The task is to find the biaxial strain in the (11-20) plane that gives CoCu (WC type) a Fermi velocity of 3.11 ×10⁵ m/s, to within 0.01 ×10⁵ m/s. The runs use PBEsol in GPAW. Calculations are available only at the following settings: -2.4, -1.6, -0.8 and 0 %.

At 0 %, the result is 3.17 ×10⁵ m/s.

Starting at an extreme setting gave a value above the target. The remaining candidates therefore all lie on one side, and -0.8 % is tried next. The result is 3.15 ×10⁵ m/s.

A straight line through the last two runs reaches the target at about -2.40 %. The nearest available setting is -2.4 %, which gives 3.08 ×10⁵ m/s.

Drawing a straight line through the last two results puts the target near -1.71 %. At the nearest setting, -1.6 %, the result is 3.11 ×10⁵ m/s.

That falls within the tolerance, which ends the search. It took four runs in total.